The aim is to find the pressure at which Mg2Ge (antifluorite) has a mean nearest-neighbour distance of 2.744 Å, within 0.002 Å. Each run is an r2SCAN calculation in GPAW. Runs can only be done at 0, 1, 2 and 3 GPa.

At 0 GPa, the first value is 2.760 Å.

So far the result is too high. It is known that pressure usually brings the atoms closer together. This points to 1 GPa as the next setting, which gives 2.744 Å.

This is within tolerance: 2.744 Å at 1 GPa. The search stops here, after two runs.